Goal: find the biaxial strain in the (11-20) plane at which TiSn3S8 (R-3m) has a volume per atom of 22.431 Å³ within 0.060 Å³, using MACE-MPA-0 calculations in MACE. At settings other than -2, -1, 0, +1 and +2 %, no runs can be done.

First run: +2 %, giving 23.591 Å³. It is known that stretching a crystal usually gives it more volume. With the current value too high, that points to +1 %, and the run there gives 23.246 Å³.

A straight line through the last two runs reaches the target at about -1.4 %. The nearest available setting, -1 %, gives 22.612 Å³. By a linear estimate, the target lies at about -1.6 %. Running at the nearest setting, -2 %, yields 22.319 Å³. The search ends without a match. Results for -2 % and -1 %, which are neighbours among the available settings, lie on either side of 22.431 Å³, yet both fall outside the tolerance. The nearer one is -2 %, with 22.319 Å³. Linear interpolation puts the target at roughly -1.6 %.